## Search over thickness of a film with (110) faces for a chosen band gap of ZnSe (zinc blende)

At which thickness of a film with (110) faces does the band gap of ZnSe (zinc blende) reach 1.590 eV, within 0.040 eV? I answer this with PBEsol calculations in VASP 6.6.1. Calculations can be run at 4, 8, 12 and 15.9 Å, but not at values in between or beyond these.

Starting at 8 Å, I get 1.902 eV. That is too high, and one run does not tell me which way to go, so I make a second run at 4 Å. It gives 2.429 eV. The last change made things worse, so I switch to 15.9 Å on the opposite side. The result is 1.593 eV. The run at 15.9 Å meets the target of 1.590 eV with 1.593 eV, after three runs in total.